# Screening of crystals of space group P3m1 that contain phosphorus for a target minimum direct gap

Among 11 crystals of space group P3m1 that contain phosphorus, a crystal with a minimum direct gap of 0.65 eV, within 0.06 eV, is sought. Candidates are calculated one after the other with HSE03 in VASP. The structures used here had been relaxed beforehand with PBEsol.

Known values of the mean atomic mass are available for every candidate, as listed here.

```
candidate  mean atomic mass (u)
AlGaInP3                  50.74
Al2InAs2P                 58.27
GaIn2P3                   65.38
In3As2P                   87.55
In3AsP2                   80.22
Al3Sb2P                   59.24
Ga2AsP                    61.34
AlIn2P3                   58.26
GaAlP2                    39.66
GaIn5As5P                 87.45
GaBP2                     35.62
```

Earlier results for crystals of space group P3m1 that contain phosphorus show that those with a higher mean atomic mass mostly have a smaller minimum direct gap. This trend is used to guide the choice of candidates.

A first calculation was made for AlGaInP3, giving 1.81 eV. That is too high, so the next candidate should have a higher mean atomic mass: In3AsP2, with a mean atomic mass of 80.22 u. It gives 0.86 eV. A linear estimate from the last two results places the target near a mean atomic mass of 86.74 u. The closest remaining candidate is GaIn5As5P, at 87.45 u, for which 0.31 eV was obtained. The search has been concluded without a match. On the basis of the results obtained so far and the rule used to guide the search, the wanted crystal is expected to have a mean atomic mass between 80.22 u and 87.45 u, but none of the untried candidates falls in that range. The closest result, 0.86 eV, was obtained for In3AsP2.